We look for a volume per atom of 13.088 Å³, within 0.500 Å³, among 12 crystals that contain yttrium. One crystal is calculated at a time. The method is PBE, and the program is VASP 6.6.1. The mean atomic masses of all candidates are known in advance. They are shown below.

```
candidate             mean atomic mass (u)
LaYGa4Rh6 (P6/mmm)                      94
YBi2BrO4 (P4/mmm)                       81
LaY2TiO6 (P3m1)                         46
YAu (CsCl type)                        143
YFe2Co2Ge2 (Pnnm)                       66
Y2AlIn2N5 (Imm2)                        50
Y10In3Fe (P6_3/mmc)                     92
YInPd (half-Heusler)                   103
YSc4Al2N7 (R3m)                         30
YV8Ni4 (I4/mmm)                         56
La2YTaO7 (Cmmm)                         60
YInN2 (P3m1)                            58
```

Candidates are chosen with one trend in mind. In earlier results for crystals that contain yttrium, those with a higher mean atomic mass mostly show a larger volume per atom. For YInN2, the first candidate, the volume per atom is 17.151 Å³. The value exceeds the target. The search moves to a lower mean atomic mass. YSc4Al2N7 has 30 u and gives 11.103 Å³. A straight line through the last two results puts the target at a mean atomic mass of about 39 u. Of the crystals left, LaY2TiO6 comes nearest, with 46 u. It gives 13.495 Å³. This crystal meets the target. No further candidates were checked.